## Searching over share of Li replaced by Na for a target mean nearest-neighbour distance in LiF (rock salt)

I looked for the share of Li replaced by Na at which LiF (rock salt) has a mean nearest-neighbour distance of 2.322 Å, allowing 0.020 Å either way, and used PBEsol in VASP for every run. Runs can be done at 0, 25, 75 and 100 % and at no other setting.

I began with a run at 25 % and got 2.111 Å. The result lies below the target, but one run says nothing about the direction, so I added a run at 0 %. That gave 2.002 Å.

Following a straight line through the last two runs leads to about 73 %. The nearest available setting, 75 %, gave 2.258 Å. Drawing a straight line through the last two results, I expected the target near 94 %. The closest setting I could use was 100 %, which gave 2.314 Å. Since this lies within the tolerance, no further runs were needed. The search took four runs in total.